### What biaxial strain in the (100) plane gives HfNiGe2 (Pmn2_1) the density we are after

The aim was a density of 10.47 g/cm³ for HfNiGe2 (Pmn2_1), within 0.03 g/cm³, by adjusting the biaxial strain in the (100) plane. All runs were PET-OMAD-S calculations in UPET. The calculations can only be run at -3, -1.5, 0, +1.5 and +3 %.

The first run, at 0 %, gave 10.15 g/cm³.

Because stretching a crystal usually lowers its density, a value that is too low tells you which side of the range to search. I therefore went to -3 % and got 10.49 g/cm³.

That falls within the tolerance, so no further runs were needed.